### Finding the biaxial strain in the (0001) plane at which Al4C3 (R-3m) reaches a target density

Calculations with PBE in VASP 6.6.1 were used to determine the biaxial strain in the (0001) plane at which Al4C3 (R-3m) attains a density of 3.09 g/cm³, within 0.01 g/cm³. Within this study, runs can be made at -3, -1.5, 0, +1.5 and +3 % and at no other setting.

The first run, at 0 %, gives 2.93 g/cm³.

At this stage the result was too low. It is known that stretching a crystal usually lowers its density, so -1.5 % was chosen next, giving 3.01 g/cm³.

A straight line through the last two runs reaches the target at about -3.0 %. The nearest available setting, -3 %, gives 3.09 g/cm³.

The result agrees with the target of 3.09 g/cm³ within the tolerance, so the search stopped here.

A full record of the runs, kept in the order of execution, is given in the table below.

| strain (%) | density (g/cm³) |
|---|---|
| 0 | 2.93 |
| -1.5 | 3.01 |
| -3 | 3.09 |